This search fixes the pressure for which AlRu (CsCl type) reaches a density of 8.15 g/cm³, give or take 0.01 g/cm³. Calculations: r2SCAN, VASP. The setup allows runs at 0, 2, 4 and 6 GPa and at no other settings.

Starting point 2 GPa. Result: 8.08 g/cm³. So far the value is too low, and pressure raises the density. This points to 4 GPa as the next setting. It gives 8.15 g/cm³. The result falls within the tolerance, and the search ends.